The band gap of crystals of space group C2 and the search for a target value

Among 13 crystals of space group C2, one with a band gap of 5.60 eV, within 0.10 eV, is sought. Candidates are calculated one at a time with HSE06 in VASP. The calculations start from structures already relaxed with PBEsol.

Each candidate comes with a known mean atomic mass:

| candidate | mean atomic mass (u) |
|---|---|
| Si4GeSnO12 | 27.54 |
| GeC3O8 | 19.72 |
| La2TaNbO8 | 56.64 |
| GeSeS | 61.22 |
| MgGa2Te2Se2 | 82.41 |
| NbVAg6O8 | 57.44 |
| Si2GeSnO8 | 31.29 |
| Ga4Ag2As2Se3S | 76.12 |
| LaScHf2O7 | 59.35 |
| TiSiO4 | 23.32 |
| NaLi3V4O12 | 21.98 |
| ZrHfSe2S2 | 81.96 |
| NaAl2Ag3B2S8 | 42.42 |

Among crystals of space group C2, a higher mean atomic mass mostly goes with a smaller band gap, according to earlier results. The choice of candidate follows this.

1. The first calculation, for NaAl2Ag3B2S8, gives 3.35 eV.
2. That is too low, so a crystal with a lower mean atomic mass comes next: GeC3O8, with 19.72 u. It gives 6.36 eV.
3. The last two results, joined by a straight line, suggest a mean atomic mass of about 25.45 u. Among the remaining crystals, Si4GeSnO12 at 27.54 u is closest. It gives 5.61 eV.

This crystal is the one that was looked for, so the search ends here.